The aim is to determine the biaxial strain in the (001) plane for which NbN (I4_1md) attains a minimum direct gap of 1.007 eV, within a tolerance of 0.007 eV. The calculations are carried out in VASP with r2SCAN. Calculations are available only at the following settings: -2.25, -1.5, -0.75 and 0 %.

The initial setting is 0 %, and the corresponding result is 0.842 eV. At the extreme setting used first, the value was too low. This leaves only the settings on one side to be tried. The run at −0.75 % gives 0.911 eV. A linear estimate based on the last two results places the target near −1.79 %. The closest setting that can be used is −1.5 %, and it yields 0.986 eV. Since the value approached the target without reaching it, the next setting, −2.25 %, lies further in the same direction. The result is 1.023 eV. Between the neighbouring settings −2.25 % and −1.5 % the result passes the target of 1.007 eV, but neither setting comes within the tolerance. The setting −2.25 % gives the closest value, 1.023 eV. Interpolating linearly, the target would be reached at roughly −1.93 %.